Target Young's modulus among crystals of space group P-6m2

The question here is which of 11 crystals of space group P-6m2 has a Young's modulus of 30.88 GPa, to within 1.00 GPa. We calculate the Young's modulus for one candidate at a time with SevenNet-0+D3(BJ) in SevenNet 0.13.0.

We already have the formation energies of all the candidates from earlier work:

```
candidate  formation energy (eV/atom)
Y2GaInO6                        −2.74
GaInTe2                         −0.29
Ga2TeSe                         −0.43
WMoSe2S2                        −0.84
CsCdCO3F                        −1.75
GaInSe2                         −0.52
Al2SeS                          −0.78
Ga2SeS                          −0.64
GaInS2                          −0.64
AlGaIn2S6                       −0.75
MoTeSe                          −0.52
```

The choice is guided by earlier results for crystals of space group P-6m2, in which candidates with a higher formation energy mostly have a lower Young's modulus.

We start with WMoSe2S2, which gives 59.53 GPa.

Too high, then, so we look for a higher formation energy and pick Ga2TeSe (−0.43 eV/atom). The result is 31.12 GPa.

That makes this the crystal we were after, and the search is complete.